# Screening of crystals of two elements for maximum zone-centre phonon frequency without LO shift

The aim is to find, among 10 crystals of two elements, one with a maximum zone-centre phonon frequency without LO shift of 358.91 cm⁻¹ to within 40.00 cm⁻¹. Candidates are calculated one after another using PBEsol in the unnamed plane-wave code.

The mean atomic mass is already known for every candidate and is listed below.

| candidate | mean atomic mass (u) |
|---|---|
| Ta2Ga3 (P4/m) | 114.2 |
| NbH2 (fluorite) | 31.6 |
| VAu (P4/nmm) | 124.0 |
| Mg3P2 (P-3m1) | 27.0 |
| TiO2 (C2/m) | 26.6 |
| PbH2 (Pnma) | 69.7 |
| Ta3Ir (Pm-3n) | 183.8 |
| TaAl2 (P6_222) | 78.3 |
| VW3 (Cmmm) | 150.6 |
| NiS (NiAs type) | 45.4 |

Earlier results for crystals of two elements show that those with a higher mean atomic mass mostly have a lower maximum zone-centre phonon frequency without LO shift, and this guides the choice.

As a starting point, VAu is calculated, giving a maximum zone-centre phonon frequency without LO shift of 217.25 cm⁻¹. A lower mean atomic mass is needed after this low result, and Ta2Ga3, at 114.2 u, is calculated next, giving 243.43 cm⁻¹. According to a linear estimate from the last two results, the target corresponds to a mean atomic mass of about 71.0 u. The nearest remaining candidate is PbH2, at 69.7 u, which yields 1346.33 cm⁻¹. Since the result exceeds the target, the next candidate is TaAl2, with a higher mean atomic mass of 78.3 u. Its result is 349.03 cm⁻¹. With this value inside the tolerance, the search is complete after four runs.